At which pressure does the lattice parameter c of Cr2MoCN2 (Amm2) reach 14.154 Å, within 0.004 Å? To answer this, we ran PBEsol calculations in the unnamed plane-wave code. The available runs cover 0, 2, 4 and 6 GPa, and nothing in between or beyond.

At 6 GPa, the first result is 14.070 Å. So far the result is too low. We know that pressure usually shortens the lattice parameters, so the search moves to 2 GPa. That run gives 14.124 Å. Going by a straight line through the last two runs, the target should be at about -0.2 GPa. Running at the nearest setting, 0 GPa, gives 14.152 Å. That is within the tolerance, so the search stops here.